**Biaxial strain in the (0001) plane needed for a target volume per atom in Cd5Se2S3 (R3m)**

Task: find the biaxial strain in the (0001) plane at which the volume per atom of Cd5Se2S3 (R3m) reaches 26.7 Å³, within 0.1 Å³. Calculations with Stillinger-Weber in LAMMPS. Runs are available only at -1, 0, +1 and +2 %.

First run at 0 % gives 25.9 Å³. Value so far is too low. Since stretching a crystal usually gives it more volume, the next setting is +1 %, which gives 26.3 Å³. A line through the last two results gives about +2.0 %. Nearest setting is +2 %, result 26.7 Å³. That meets the tolerance. No further runs needed.